Adjustment of biaxial strain in the (0001) plane to set the mean nearest-neighbour distance of CdCl2 (R-3m)

The biaxial strain in the (0001) plane is sought at which CdCl2 (R-3m) has a mean nearest-neighbour distance of 2.6825 Å, with a tolerance of 0.0010 Å. Calculations with PBE+D3 in CP2K decide the question. Runs can be performed at -1, 0, +1 and +2 %, and at no other setting.

Run 1: at -1 %, result 2.6578 Å.

The setting 0 % is chosen next, since the value so far is too low and stretching a crystal usually moves its atoms apart. The calculation at 0 % gives 2.6656 Å.

From the last two runs a linear estimate gives about +2.2 %, so the next run is at +2 %, the nearest setting to it. It returns 2.6820 Å.

The tolerance is met, and no further runs are needed. The search took three runs.